The aim is to determine the pressure for which PrO2 (fluorite) attains a lattice parameter a of 5.390 Å, within a tolerance of 0.006 Å. The calculations are carried out in the unnamed code with PBEsol+U. Calculations are available only at the following settings: 0, 4, 8 and 12 GPa.

Starting at 0 GPa, the value obtained is 5.439 Å.

So far the result is too high. It is known that pressure usually shortens the lattice parameters. The search therefore moves to 4 GPa, which yields 5.394 Å. This lies within the tolerance around the target of 5.390 Å, and the search ends after two runs.